Which share of N replaced by O brings the lattice parameter a of Ta3Mo3N4 (P4mm) to 3.0288 Å, give or take 0.0006 Å? The answer comes from r2SCAN+D3(BJ)-ATM calculations in the unnamed plane-wave code. Results are available for 0, 5, 12.5 and 25 %, and nowhere in between.

The first run, at 5 %, gives 3.0255 Å.

At this point the value is too low. To find out which way to go, a run at 0 % is added, and it gives 3.0233 Å.

A straight line through the last two runs reaches the target at about 12.5 %. The nearest available setting is 12.5 %, which gives 3.0286 Å.

That result is close enough to 3.0288 Å, and the search stops after three runs.